**Adjustment of biaxial strain in the (10-10) plane to obtain a prescribed volume per atom for AlBN2 (P3m1)**

This section describes a search for the biaxial strain in the (10-10) plane that brings the volume per atom of AlBN2 (P3m1) to 8.49 Å³, with a tolerance of 0.02 Å³. All runs use PET-OMat-S in UPET 0.3.1. No setting other than -1.2, 0, +1.2 and +2.4 % can be used in a run.

A first calculation at 0 % yields 8.36 Å³.

The value obtained so far is too low. Since stretching a crystal usually gives it more volume, the next run is made with +2.4 %, which gives 8.64 Å³.

A linear estimate places the target at about +1.1 %. Since +1.2 % is the nearest setting available, the next run is made there, with a result of 8.50 Å³.

This result is accepted as within the tolerance, and the search is concluded.

The runs described in this section are collected below in the sequence in which they were made.

```
strain (%),volume per atom (Å³)
0,8.36
2.4,8.64
1.2,8.50
```